Crystal selection by surface energy among films with (111) faces

This search determines which of 12 films with (111) faces reaches a surface energy of 3.6 J/m² within 0.1 J/m². The surface energy is obtained with PET-OMat-S in UPET 0.3.1, for one candidate per run. Values of mean nearest-neighbour distance for all candidates are available from earlier calculations and are given in the table.

\begin{tabular}{lrrr}
\hline
candidate & crystal structure & film & mean nearest-neighbour distance (Å) \\
\hline
HfRh3(111) & Cu3Au type & 6.8 Å & 2.73 \\
Cr(111) & bcc & 5.7 Å & 2.38 \\
CoPd3(111) & Cu3Au type & 8.9 Å & 2.65 \\
Co3Ag(111) & Cu3Au type & 4.3 Å & 2.41 \\
K2PtBr6(111) & Fm-3m & 12.2 Å & 2.74 \\
ScPd3(111) & Cu3Au type & 9.1 Å & 2.75 \\
GaFe3(111) & Cu3Au type & 8.4 Å & 2.53 \\
Na2Te(111) & antifluorite & 8.4 Å & 3.13 \\
CuAu3(111) & Cu3Au type & 6.9 Å & 2.80 \\
FePt3(111) & Cu3Au type & 4.5 Å & 2.64 \\
FePd3(111) & Cu3Au type & 4.5 Å & 2.59 \\
NiAg3(111) & Cu3Au type & 4.6 Å & 2.66 \\
\hline
\end{tabular}

Earlier results for films with (111) faces show that those with a larger mean nearest-neighbour distance mostly have a lower surface energy. This guides the choice of candidates. Starting with ScPd3(111), the calculation yields a surface energy of 1.4 J/m². The value is too low. Cr(111), with its smaller mean nearest-neighbour distance of 2.38 Å, is calculated next and yields 3.6 J/m². The search is complete: the crystal sought has been identified after two runs.